**Determination of the thickness of a film with (0001) faces at which TiNi3 (P6_3/mmc) attains a prescribed density of states near the Fermi level**

Runs at different values of the thickness of a film with (0001) faces were performed with LDA in CP2K in order to bring the density of states near the Fermi level of TiNi3 (P6_3/mmc) to 0.397 states/eV per atom, within 0.040 states/eV per atom. Structural relaxation was carried out with r2SCAN before the calculations reported here. Runs can be carried out at 6.2, 10.3, 14.4 and 18.5 Å and at no other settings.

At 10.3 Å, a value of 0.930 states/eV per atom is obtained. The result exceeds the target. The direction of change cannot be inferred from one run alone, so a second run is made at 18.5 Å. It gives 0.407 states/eV per atom. The target value, 0.397 states/eV per atom, is thus reached within the tolerance, and the search was stopped.